The volume per atom of CuAuSn2 (P-3m1) should come to 20.321 Å³ (tolerance 0.008 Å³). The strain along [1-100] under uniaxial stress is varied, and each setting is calculated with PET-OMAD-S in UPET 0.3.1. We can set up runs at -1.5, -0.75, 0, +0.75 and +1.5 % and at no other setting.

Starting at 0 %, the calculation gives 20.281 Å³. So far the value is too low. Known from physics: stretching a crystal usually gives it more volume. Next run uses +1.5 % and gives 20.358 Å³. The last two runs, joined by a straight line, put the target near +0.78 %. Next is +0.75 %, the nearest available, with 20.316 Å³. This meets the target of 20.321 Å³. Search ends.